The strain along [001] under uniaxial stress at which AlRu (CsCl type) reaches a given density

To find the strain along [001] under uniaxial stress at which AlRu (CsCl type) has a density of 8.06 g/cm³ (within 0.01 g/cm³), calculations were run with r2SCAN using the unnamed code. Calculations exist at -3.6, -2.4, -1.2 and 0 %. Settings in between were not run.

Starting at 0 %, the calculation gives 8.02 g/cm³.
The current value is too low, and stretching a crystal usually lowers its density. The search therefore moves to -1.2 %, which gives 8.06 g/cm³.
This meets the target of 8.06 g/cm³ within the tolerance. The search took two runs in total.